Matching a wanted density of states near the Fermi level within films that contain titanium

I searched 14 films that contain titanium for a density of states near the Fermi level of 0.419 states/eV per atom, allowing 0.020 states/eV per atom either way, calculating one candidate at a time with PBE in CP2K. Here are the candidates with their mean nearest-neighbour distance, as found in earlier calculations:

| candidate | crystal structure | film | mean nearest-neighbour distance (Å) |
|---|---|---|---|
| TiPdSi2(100) | Pmn2_1 | 7.8 Å | 2.5047 |
| TiRh2W(110) | P4/mmm | 7.9 Å | 2.5874 |
| Ti2N(110) | I4_1/amd | 5.8 Å | 1.9898 |
| TiIrO4(010) | P2_1/c | 7.3 Å | 1.9136 |
| TiW2(001) | Fmmm | 6.7 Å | 2.7098 |
| TiSi2(001) | Fddd | 12.8 Å | 2.5202 |
| TiIrSi2(100) | Pmn2_1 | 3.9 Å | 2.4681 |
| ZrTiN2(110) | P4/mmm | 4.5 Å | 2.1260 |
| TiSe(001) | Pnma | 9.3 Å | 2.5476 |
| TiTaSiGe(100) | Pmn2_1 | 7.0 Å | 2.5271 |
| Ti2Si3Ge(100) | C2 | 6.4 Å | 2.5523 |
| Ti2CN(110) | P4/mmm | 8.5 Å | 2.0756 |
| TiWO4(001) | P2/c | 7.3 Å | 1.8888 |
| TiSi(110) | rock salt | 7.2 Å | 2.5116 |

For films that contain titanium, the earlier data suggest a pattern: the mean nearest-neighbour distance and the density of states near the Fermi level mostly rise together. So when I needed a higher density of states near the Fermi level, I looked at candidates with a larger mean nearest-neighbour distance.

I calculated TiSi2(001) first. The result was 0.584 states/eV per atom.

The result was above the target, so the next run was TiIrSi2(100), with its smaller mean nearest-neighbour distance of 2.4681 Å. It gave 1.037 states/eV per atom.

The result for TiIrSi2(100) moved away from the target, against the rule of thumb, so the mean nearest-neighbour distance is not all that counts here. I carried on with the search regardless. Since the result was too high, the next candidate needed a smaller mean nearest-neighbour distance. I chose TiWO4(001), with 1.8888 Å, and got 0.427 states/eV per atom.

Since this result is within the tolerance, I stopped here. This is the crystal the search was for.